For Nb3Sn (Pm-3n), runs with r2SCAN in the unnamed code search for the pressure that brings the lattice parameter a to 5.2441 Å, within 0.0040 Å. At settings other than 0, 3, 6 and 9 GPa, no runs can be done.

Starting at 0 GPa yields 5.3048 Å. It is known that pressure usually shortens the lattice parameters. With the current value too high, that points to 6 GPa, and the run there gives 5.2461 Å. This falls within the tolerance, so the search for 5.2441 Å ends with two runs.